Search over biaxial strain in the (11-20) plane for the volume per atom of Al2GaAs3 (P3m1)

Al2GaAs3 (P3m1), volume per atom. Want 23.643 Å³, within 0.050 Å³. Will scan biaxial strain in the (11-20) plane. PBEsol calculations in GPAW 26.7.0. Settings are limited to 0, +0.8, +1.6 and +2.4 %. Other values cannot be run.

Run 1, at 0 %, gives 22.987 Å³. +0.8 % is next, because stretching a crystal usually gives it more volume and the value so far is too low. It gives 23.244 Å³. A line through the last two points hits the target near +2.04 %. Closest option is +2.4 %. Got 23.782 Å³. Results at +0.8 % and +2.4 % bracket the target. Tried +1.6 %. Got 23.509 Å³. There is no setting that works. +1.6 % gives a result on one side of 23.643 Å³, +2.4 % on the other. Both are outside the tolerance. We keep +1.6 %, with 23.509 Å³, as the closest. Between the two, a straight line reaches the target at about +1.99 %.